We looked for the biaxial strain in the (0001) plane that brings the band gap of Si3Ge3N8 (P-6) to 3.325 eV, with a tolerance of 0.040 eV, using PBEsol in the unnamed plane-wave code. The calculations could be done at -1.2, 0, +1.2 and +2.4 % only.

The first run, at 0 %, gives 3.155 eV.

This is lower than we want, and we need a second point to see which way to go. At +1.2 % we get 2.892 eV.

Drawing a straight line through the last two results puts the target near -0.8 %, so we ran the closest available setting, -1.2 %, and got 3.318 eV.

This is close enough to 3.325 eV, and we are done after three runs.